# Finding the pressure that gives Zr2N2O (I4/mmm) a chosen mean nearest-neighbour distance

The question is at which pressure the mean nearest-neighbour distance of Zr2N2O (I4/mmm) reaches 2.0284 Å, within 0.0008 Å. Calculations with PBEsol in VASP answer it. The calculations cover only the settings 0, 1.5, 3 and 4.5 GPa.

At 0 GPa, the first run gives 2.0347 Å. The next run uses 1.5 GPa and gives 2.0288 Å. This choice follows from the last result, which was too high, and from the fact that pressure usually brings the atoms closer together. That is within the tolerance, so no further run is needed.